Aim: find the biaxial strain in the (0001) plane at which MnTe (NiAs type) has a net spin moment per atom of 0.74 μB, within 0.01 μB. Method: LDA, run in VASP 6.6.1. The choice is restricted to -1.2, 0, +1.2 and +2.4 %.

The first run, at 0 %, gives 0.80 μB. The value is above the target. With only one run the direction is unclear, so +2.4 % is tried next, giving 0.93 μB. Drawing a straight line through the last two results puts the target near -1.1 %. At -1.2 %, the nearest available, the value is 0.74 μB. This is close enough, and the search ends.